The search is for one of 11 crystals of space group R3 with a density of 5.869 g/cm³, give or take 0.200 g/cm³. Each candidate is calculated in turn with PBEsol in GPAW. To guide the search, the mean atomic mass of each candidate is listed below:

| candidate | mean atomic mass (u) |
|---|---|
| Ni4Si3Ge | 49.0 |
| Sc2SnPbO6 | 51.2 |
| Cr3FeSi4 | 40.5 |
| MnCdAg2Cl6 | 59.6 |
| Co4SiGe3 | 60.2 |
| Ti3V3GaGe | 54.8 |
| Cr3ReSi4 | 56.8 |
| Ru3MoGe4 | 86.2 |
| MgZn5O6 | 37.3 |
| Al5GaN6 | 24.1 |
| ScAl2GaO6 | 26.5 |

The choice is guided by a pattern seen earlier in crystals of space group R3. Those whose mean atomic mass is higher mostly have a higher density. ScAl2GaO6 goes first, and its density comes out at 4.536 g/cm³. That is too low, so the next pick has a higher mean atomic mass: MgZn5O6, at 37.3 u. It gives 5.237 g/cm³. The last two results, joined by a straight line, reach the target at a mean atomic mass of about 47.0 u. Among the remaining crystals, Ni4Si3Ge is nearest with 49.0 u, giving 7.021 g/cm³. The linear estimate from the last two results is a mean atomic mass of about 41.4 u. That makes Cr3FeSi4, with 40.5 u, the nearest remaining match, and it gives 5.786 g/cm³. This is the crystal we were looking for.